**Matching a target band gap within a set of crystals that contain oxygen**

This search asks which of 12 crystals that contain oxygen reaches a band gap of 5.4 eV, with a tolerance of 0.2 eV. The calculations use PBE+D3(BJ) in GPAW 26.7.0 and treat the candidates one by one. Before these calculations, the crystal structures had already been relaxed with a different method, PBE. We already know the mean atomic mass for all candidates, and it is listed below.

| candidate | structure | mean atomic mass (u) |
|---|---|---|
| CdO | rock salt | 64.20 |
| SnSiO4 | Cc | 35.13 |
| MgZn6CdO8 | Imm2 | 41.06 |
| GaIn2BiO6 | R3 | 60.43 |
| MgZnO2 | P4/nmm | 30.42 |
| Al3GaO6 | R3 | 24.67 |
| AlPO4 | P6_3mc | 20.33 |
| AlInCdO4 | Imma | 45.46 |
| Mg5ZnO6 | C2/m | 23.57 |
| BaPbO3 | Imma | 78.51 |
| LiInO2 | I4_1/amd | 38.44 |
| SnO2 | rutile | 50.24 |

Earlier work on crystals that contain oxygen shows a trend that helps here, since a higher mean atomic mass tends to come with a smaller band gap. Following this trend, we can pick the next candidate more sensibly. We begin with Al3GaO6, whose band gap comes out as 4.5 eV. Since the result is too low, the next candidate should have a lower mean atomic mass. AlPO4, at 20.33 u, gives 5.4 eV. So this is the crystal we were looking for, with a result close enough to 5.4 eV. The search took two runs.